The task is to determine the biaxial strain in the (001) plane that brings the mean nearest-neighbour distance of Ga4As2PN (I-4) to 2.1532 Å within 0.0010 Å. All runs use PET-OMAD-S in UPET 0.3.1. Only the settings -1, 0, +1 and +2 % can be run.

At +2 %, the first result is 2.1670 Å. The current value is too high. Since stretching a crystal usually moves its atoms apart, the next run uses +1 %. It gives 2.1604 Å.

Drawing a straight line through the last two points puts the target near -0.1 %. The run at 0 %, the closest available setting, gives 2.1537 Å. This satisfies the tolerance, so no further runs are needed. Total: three runs.